The target was a mean nearest-neighbour distance of 1.92 Å, within 0.03 Å, among 13 crystals of space group Cm. Calculations used LDA in SIESTA 5.4.2, one candidate at a time.

Each candidate's mean atomic mass was available in advance and is tabulated here.

| candidate | mean atomic mass (u) |
|---|---|
| Ga3SbAs2 | 80.13 |
| GaSb2AsP2 | 75.02 |
| Ti2Tl2AsPSe10 | 87.51 |
| Sc4AlInN6 | 33.81 |
| ReMoS4 | 68.40 |
| Cr2CuAgSe4 | 73.91 |
| Li3TaNb2O9 | 35.44 |
| InSb3Te6 | 124.57 |
| In4Ag6AuPd | 117.49 |
| Ga4In2As5P | 76.18 |
| Al3SbPN | 41.28 |
| Y3Sc2In3N8 | 50.82 |
| W3Si4Ge2 | 89.90 |

The choice of candidates followed a trend seen in earlier results for crystals of space group Cm: where the mean atomic mass was higher, the mean nearest-neighbour distance was mostly larger as well.

1. First, Y3Sc2In3N8 was calculated. Its mean nearest-neighbour distance came out as 2.29 Å.
2. Above target, so the search moved to a lower mean atomic mass: Li3TaNb2O9 (35.44 u) gave 1.91 Å.

The search ended with Li3TaNb2O9, which gave 1.91 Å and met the target.